Using UPET with PET-OMAD-S+D3(BJ), we search for the pressure at which the lattice parameter c of NaLiTa2S6 (R32) equals 14.29 Å within 0.08 Å. Calculations can only be run at the following settings: 0, 5, 10, 15 and 20 GPa.

The first calculation is made at 0 GPa and gives 15.92 Å. The current value is too high, and pressure usually shortens the lattice parameters. This points towards 10 GPa, where the result is 15.01 Å.

From a straight line through the two most recent points, the target lies near 17.9 GPa. At 20 GPa, the nearest available setting, the result is 14.28 Å. This is within the tolerance, so the search stops here.

The runs discussed so far are summarised below, in the order in which they were performed.

| pressure (GPa) | c (Å) |
|---|---|
| 0 | 15.92 |
| 10 | 15.01 |
| 20 | 14.28 |